To find which of 12 crystals of space group Fd-3m reaches a band gap of 3.372 eV within 0.100 eV, calculations with HSE06@PBE in GPAW 26.7.0 are made candidate by candidate. All structures had first been relaxed with r2SCAN. Already known for each candidate is the mean atomic mass, given in the following table.

```
candidate  mean atomic mass (u)
KTaO3                        54
In2Ge2O7                     44
LiTaO3                       47
SiO2                         20
TaTlO3                       87
Si3N4                        20
In2Sn2O7                     53
NaTaO3                       50
Y2Zr2O7                      43
Zr3N4                        47
Ge3N4                        39
GeO2                         35
```

Earlier results for crystals of space group Fd-3m show that those with a higher mean atomic mass mostly have a smaller band gap, which guides the choice among these candidates.

To begin with, In2Sn2O7 is calculated and yields 2.006 eV. Too low a result calls for a lower mean atomic mass, and Ge3N4, with 39 u, gives 3.347 eV. Since this is within the tolerance of the target value, this crystal is the one that was looked for, found after two runs.